### Biaxial strain in the (001) plane needed for a given volume per atom in CoNiPd2Ge4 (Pm)

Runs with PBE in VASP are used to find the biaxial strain in the (001) plane at which CoNiPd2Ge4 (Pm) reaches a volume per atom of 14.899 Å³. A deviation of up to 0.010 Å³ is accepted. Runs are possible only at -1.5, -1, -0.5 and 0 %.

The first run, at 0 %, gives 14.966 Å³. So far the result is too high. Since stretching a crystal usually gives it more volume, the next run uses −1 %. The result is 14.827 Å³. A straight line through the two latest points suggests −0.48 %. Running at −0.5 %, as close as the settings allow, gives 14.897 Å³. The tolerance is met, so the search ends. It took three runs in total.